Adjustment of pressure to reach a set density for MgTiO3 (R-3)

Calculations with PBEsol in VASP were used to find at which pressure the density of MgTiO3 (R-3) came to 3.94 g/cm³, within 0.01 g/cm³. Calculations could be carried out only at 0, 3, 6 and 9 GPa.

The first run, at 0 GPa, gave 3.91 g/cm³.
The result up to this point was too low. Because pressure raises the density, the setting was changed to 6 GPa. This gave 4.04 g/cm³.
The results at 0 GPa and 6 GPa fell on either side of the target, so 3 GPa, between them, was chosen next. The result was 3.98 g/cm³.
0 GPa and 3 GPa were neighbouring settings, and the target of 3.94 g/cm³ lay between their results, but neither result was within the tolerance. The closer one came from 0 GPa, with 3.91 g/cm³. A straight line between the two results reached 3.94 g/cm³ at about 1.3 GPa.